Calculations with HSE06+D3, run in VASP, are used to find the pressure that brings the change in volume per atom of H5C9SClO (P-1) to -7.089 %, allowing 0.500 % either way. Only certain settings are open to the calculations here, namely 1, 2, 3 and 4 GPa.

The opening run is made at 2 GPa and returns -11.583 %.

The value falls short of the target. With only one point, the direction is not yet clear, so we try 4 GPa next, which yields -17.362 %.

A straight line through the last two runs reaches the target at about 0.4 GPa. The nearest available setting is 1 GPa, which gives -7.219 %.

Close enough to the target of -7.089 %, that result ends the search.